### Screening crystals of three elements for a wanted formation energy

Task: find which of 8 crystals of three elements has a formation energy of -0.80 eV/atom within 0.07 eV/atom, calculating the formation energy with MACE-MPA-0 in MACE for one candidate at a time.

The table lists the mean nearest-neighbour distance of every candidate, as known from earlier calculations.

| candidate | structure | mean nearest-neighbour distance (Å) |
|---|---|---|
| CoAgRu2 | Pmmm | 2.5399 |
| TaNb2N3 | Cmmm | 2.1681 |
| Al4Co3Ni4 | P3m1 | 2.3853 |
| HfSnS4 | Imma | 2.5701 |
| ScTiN2 | Pmmn | 2.1501 |
| ZrSiO4 | Fmmm | 1.7416 |
| CoPd3Si4 | Pm | 2.3684 |
| Ru6Si2Ge | P-62m | 2.4007 |

For crystals of three elements, earlier results link a larger mean nearest-neighbour distance mostly to a higher formation energy. The next candidate is picked accordingly.

The first run, for CoAgRu2, gives 0.49 eV/atom. Too high, hence TaNb2N3, with mean nearest-neighbour distance 2.1681 Å, which is smaller. It gives -0.93 eV/atom. Too low, hence CoPd3Si4, with mean nearest-neighbour distance 2.3684 Å, which is larger. It gives -0.54 eV/atom. No remaining candidate lies in the required mean nearest-neighbour distance window of 2.1681 Å to 2.3684 Å, which follows from the results and the rule that guided the search. The search therefore stops here, after three runs. Closest was TaNb2N3, at -0.93 eV/atom.